Exercise: find the biaxial strain in the (001) plane for which the mean nearest-neighbour distance of Zr4ZnPt (C2/m) equals 2.9205 Å to within 0.0010 Å. We use MACE-MPA-0, as implemented in MACE 0.3.16. The calculations are limited to the settings -1, 0, +1 and +2 %.

We begin at 0 %. The result is 2.9074 Å.

The value so far is too low. We know that stretching a crystal usually moves its atoms apart. This tells us which side to search. The next setting is +1 %, and it gives 2.9159 Å.

We draw a straight line through the last two results. It meets the target near +1.5 %. We run at +2 %, the closest setting, and get 2.9207 Å.

This is within the tolerance. The search ends here.